Among 12 crystals of four elements, we seek an effective hole mass of 1.339 mₑ, allowing a deviation of 0.050 mₑ. Calculations with r2SCAN in VASP proceed one candidate at a time. Earlier calculations give the band gap of each candidate, as the following table lists.

<table>
<tr><th>candidate</th><th>structure</th><th>band gap (eV)</th></tr>
<tr><td>SiGeSn2O8</td><td>Immm</td><td>2.3</td></tr>
<tr><td>AlGa4In3N8</td><td>Pm</td><td>1.1</td></tr>
<tr><td>Zn3Hg2Se4S</td><td>R3m</td><td>0.4</td></tr>
<tr><td>Zn4CdSe4S</td><td>Imm2</td><td>1.8</td></tr>
<tr><td>AlCd2CuSe4</td><td>I-4</td><td>0.9</td></tr>
<tr><td>Hf2TiSiO8</td><td>Pm</td><td>2.4</td></tr>
<tr><td>BeCd4Te3Se2</td><td>Cm</td><td>1.1</td></tr>
<tr><td>ZnPbSeS</td><td>Pmm2</td><td>0.7</td></tr>
<tr><td>ZrGeSn2O8</td><td>Cmm2</td><td>2.6</td></tr>
<tr><td>Lu2ScInN4</td><td>I-4m2</td><td>1.1</td></tr>
<tr><td>MgAl2N2F2</td><td>F-43m</td><td>1.6</td></tr>
<tr><td>ScZn2PN4</td><td>I-4</td><td>2.6</td></tr>
</table>

Earlier calculations on crystals of four elements reveal a trend: the crystals with a larger band gap mostly show a larger effective hole mass as well. The search follows this trend.

A first calculation, for MgAl2N2F2, returns 0.863 mₑ. Since the result falls short of the target, the next candidate has a larger band gap. We take SiGeSn2O8 (2.3 eV) and find 1.373 mₑ. With this crystal the search reaches its goal. It takes two runs in all.